Finding the biaxial strain in the (100) plane that gives LaYV2O8 (I-4) a chosen volume per atom

We want to know at which biaxial strain in the (100) plane the volume per atom of LaYV2O8 (I-4) comes to 12.03 Å³, allowing a deviation of 0.02 Å³. Calculations with PBEsol in GPAW give the answer. The set of allowed settings is limited to -3, -2, -1 and 0 %.

The first run, at 0 %, gives 12.39 Å³.

We know that stretching a crystal usually gives it more volume. With the current value too high, this points to −1 % as the next setting, which gives 12.28 Å³.

A linear estimate from the last two runs puts the target near −3.3 %. The nearest setting we can use is −3 %. It gives 12.04 Å³.

With this result close enough to 12.03 Å³, the search ends after three runs.